For GaInSbN (R3m), the biaxial strain in the (0001) plane is varied until the calculated density equals 6.189 g/cm³ within 0.020 g/cm³. All runs use PBEsol in Quantum ESPRESSO. Calculations are available only at the settings -1, 0, +1 and +2 %.

The first run, at 0 %, gives 6.233 g/cm³. The value so far is too high. Since stretching a crystal usually lowers its density, the next run used +2 %, which gave 6.066 g/cm³. The target is bracketed by the runs at 0 % and +2 %. A calculation at +1 %, in between, gives 6.152 g/cm³. No available setting meets the tolerance. The settings 0 % and +1 % are neighbours, and the target of 6.189 g/cm³ lies between their results, but neither result is close enough. The closer of the two is +1 %, with 6.152 g/cm³. A straight line between the two results reaches the target at about +0.5 %.